Among 10 crystals that contain selenium, we look for one whose Debye temperature is 160 K, give or take 5 K, using PET-OMat-S+D3(BJ) in UPET 0.3.1 to calculate one candidate after another.

Earlier calculations give the mean nearest-neighbour distance of each candidate, as listed below.

```
candidate    structure  mean nearest-neighbour distance (Å)
Ga4Te5Se            P1                                 2.55
Cd3HgSe3S          R3m                                 2.59
NaIn2AgSe4         I-4                                 2.63
BaSe3             C2/m                                 2.81
Zn3TeSe2         I-4m2                                 2.49
BaSe3             Cmcm                                 2.61
Bi3SbTe5Se          Cm                                 3.00
Na4SeS5             Cm                                 2.46
MgZn4Se4S          R3m                                 2.43
Cd5HgTe3Se3         Cm                                 2.70
```

The search is guided by earlier results for crystals that contain selenium, in which a larger mean nearest-neighbour distance usually came with a lower Debye temperature.

First up is Zn3TeSe2, which gives 242 K. The value is above the target, so the next choice is BaSe3 (C2/m), with a larger mean nearest-neighbour distance of 2.81 Å, and it gives 214 K. Since the result is too high, the search turns to Bi3SbTe5Se, whose mean nearest-neighbour distance is larger at 3.00 Å. Its result is 162 K. This is the crystal the search was looking for, found after three runs.